Here is how I searched 10 films with (110) faces for a surface energy of 0.47 J/m², to within 0.06 J/m². Each candidate was calculated separately with PET-OMat-S in UPET. I already had the mean nearest-neighbour distance of every candidate from previous calculations, listed below.

| candidate | crystal structure | film | mean nearest-neighbour distance (Å) |
|---|---|---|---|
| KCl(110) | CsCl type | 13.6 Å | 3.291 |
| TiNbGe4(110) | F222 | 8.6 Å | 2.614 |
| ZrVC2(110) | P4/mmm | 8.9 Å | 2.132 |
| ZnRuB4(110) | Pmm2 | 9.8 Å | 1.834 |
| FeRu2Pb(110) | Heusler | 8.8 Å | 2.592 |
| CoNiSi2(110) | Pmc2_1 | 11.0 Å | 2.256 |
| BaGe2(110) | I4_1/amd | 10.0 Å | 2.770 |
| NbCoSn(110) | half-Heusler | 4.2 Å | 2.419 |
| Cs3K2Cl5(110) | P4/mmm | 5.7 Å | 3.324 |
| TiN(110) | rock salt | 9.0 Å | 2.050 |

The choice was guided by earlier results on films with (110) faces: those with a larger mean nearest-neighbour distance mostly have a lower surface energy. I started with KCl(110), whose surface energy came out at 0.18 J/m². Too low. Next I took BaGe2(110), whose mean nearest-neighbour distance is smaller (2.770 Å), and got 0.44 J/m². So this one fits, and I did not need to look further.